Which of 10 crystals that contain oxygen has a mean nearest-neighbour distance of 1.86 Å, within 0.03 Å? We calculate the mean nearest-neighbour distance candidate by candidate with PBEsol in VASP 6.6.1. The candidates and their known mean atomic mass are:

```
candidate	structure	mean atomic mass (u)
TaBiO4	Cmmm	75.65
LiGaO2	P3m1	27.17
SiGeO4	P6_3	27.45
NaLaHf2O6	Amm2	61.49
Ba3PdO4	I4/mmm	72.80
CdO	NiAs type	64.20
Hf2SiGeO8	Pm	48.81
Ca3V2O8	C2/m	26.93
SrCaC2O6	R-3	24.77
SrCaHfSnO6	F-43m	52.09
```

The choice follows a trend seen in earlier results for crystals that contain oxygen. Those with a higher mean atomic mass mostly also have a larger mean nearest-neighbour distance.

Candidate one is CdO, which yields 2.37 Å. This is too high, so we take a crystal with a lower mean atomic mass next: Ca3V2O8, whose mean atomic mass is 26.93 u. It gives 1.84 Å. This crystal matches the target of 1.86 Å, and the search stops after two runs.